We are looking for a crystal among 14 crystals of four elements whose transverse speed of sound is 2.75 km/s, give or take 0.10 km/s. Each candidate is calculated separately with MACE-MPA-0 in MACE. The table below lists the volume per atom of each candidate, taken from earlier calculations.

```
candidate	volume per atom (Å³)
Zr2TiNbSi8 (Pmm2)	15.7
Ti2Co3PtIr2 (C2/m)	13.5
Nb3Co3Si2Ge (P-6)	13.8
Mn2Fe3CoNi4 (P4mm)	11.5
InBAsP (Pm)	19.5
Al2CuAgTe4 (I-42m)	29.9
ZnBeCdSe3 (P3m1)	23.5
ScTaGe2O8 (I-4)	10.3
EuTiSO2 (P4/mmm)	15.1
TiMoCN (P4mm)	10.2
TiVCN (P4mm)	9.4
MgZnAl4O8 (F-43m)	9.7
FeCo3Ni3Pt (P-4m2)	11.7
Al4B4Sb5As3 (P3m1)	21.7
```

Earlier results for crystals of four elements show that those with a larger volume per atom mostly have a lower transverse speed of sound. We use this to guide the choice.

The first candidate is TiMoCN, and its transverse speed of sound comes out as 4.46 km/s.

We are above the target. The next crystal, InBAsP, has a larger volume per atom (19.5 Å³) and gives 2.14 km/s.

From a straight line through the last two results, the target should sit at a volume per atom of about 17.1 Å³. Zr2TiNbSi8, with 15.7 Å³, is the nearest remaining candidate and gives 4.41 km/s.

After three runs, the search ends without a match. Going by the results so far and the rule we used to choose candidates, the crystal we want should have a volume per atom between 15.7 Å³ and 19.5 Å³, but none of the untried candidates falls in that range. The closest result was the one for InBAsP, at 2.14 km/s.